# Dependence of the uniaxial stress of Ti2Te3 (P-31c) on strain along [0001] under uniaxial stress

At what strain along [0001] under uniaxial stress does the uniaxial stress of Ti2Te3 (P-31c) equal -0.87 GPa to within 0.08 GPa? This is determined by PET-OMat-S calculations in UPET 0.3.1. Runs can be performed at -1.6, -0.8, +0.8 and +1.6 %, and at no other setting.

Run 1: at +1.6 %, result 0.73 GPa. It is known that more stretching needs more tensile stress. With the present value too high, the next run uses +0.8 % and gives 0.35 GPa. The linear estimate based on the last two runs is -1.77 %. At -1.6 %, the nearest setting available, the result is -0.86 GPa. The value at -1.6 %, -0.86 GPa, satisfies the target of -0.87 GPa.

The following table lists each run described above, in the order performed.

\begin{tabular}{lr}
\hline
strain (\%) & uniaxial stress (GPa) \\
\hline
1.6 & 0.73 \\
0.8 & 0.35 \\
-1.6 & -0.86 \\
\hline
\end{tabular}